This report covers a search for the pressure that gives Al5CoRh4 (P4/m) a lattice parameter c of 2.912 Å within 0.004 Å, based on PBEsol calculations in VASP. The search is confined to 0, 5, 10 and 20 GPa, since runs are possible at these settings only.

Starting at 0 GPa, the result is 2.952 Å. The result so far is too high, and pressure usually shortens the lattice parameters. On that basis the search continues with 5 GPa, which returns 2.930 Å.

Fitting a straight line to the last two results puts the target near 9.1 GPa. A run at 10 GPa, the nearest available setting, yields 2.910 Å. The search ends here, since the result is close enough to the target. Total: three runs.

The runs described above are listed below in the order in which they were carried out.

```json
[
  {"pressure (GPa)": 0, "c (Å)": 2.952},
  {"pressure (GPa)": 5, "c (Å)": 2.930},
  {"pressure (GPa)": 10, "c (Å)": 2.910}
]
```